This search covers 10 crystals of space group Pmmm. The goal is a mean nearest-neighbour distance of 2.2296 Å, within 0.0400 Å. Each candidate is calculated in turn with PET-MAD-S 1.6 in UPET. For every candidate, the mean atomic mass is already available. The list follows.

<table>
<tr><th>candidate</th><th>mean atomic mass (u)</th></tr>
<tr><td>SnPb3F10</td><td>66.4</td></tr>
<tr><td>SnPb3Te2Se2</td><td>144.2</td></tr>
<tr><td>ZrHf3C4</td><td>84.3</td></tr>
<tr><td>CdGeB4</td><td>38.0</td></tr>
<tr><td>CaZn2BiP</td><td>82.2</td></tr>
<tr><td>HfWO4</td><td>71.1</td></tr>
<tr><td>Ta5Nb</td><td>166.3</td></tr>
<tr><td>ZrNb3C4</td><td>52.2</td></tr>
<tr><td>Pb4Se3S</td><td>137.2</td></tr>
<tr><td>CsSnI2Cl</td><td>108.2</td></tr>
</table>

Among crystals of space group Pmmm, a higher mean atomic mass usually goes with a larger mean nearest-neighbour distance. The search uses this to pick the next candidate. Candidate one is CdGeB4. Its calculated mean nearest-neighbour distance is 2.0640 Å. The value is too low. The next crystal, ZrNb3C4, has a higher mean atomic mass of 52.2 u. The result is 2.2501 Å. The result is within the tolerance of the target. This crystal is the answer, found after two runs.